**Search over pressure for a chosen density in VCu3O4 (I-42m)**

The density of VCu3O4 (I-42m) is to be brought to 5.484 g/cm³, within 0.010 g/cm³, by adjusting the pressure. Each setting is calculated with PBE using VASP. Calculations are available only at the following settings: 0, 2, 4 and 6 GPa.

A first calculation at 2 GPa gives 5.407 g/cm³. As the result to date is too low, and because pressure raises the density, the search moves to 6 GPa. This gives 5.566 g/cm³. Drawing a straight line through the last two results gives about 3.9 GPa for the target. The run is made at 4 GPa, the nearest available setting, and yields 5.489 g/cm³. The result agrees with the target of 5.484 g/cm³ within the tolerance, so the search stops here.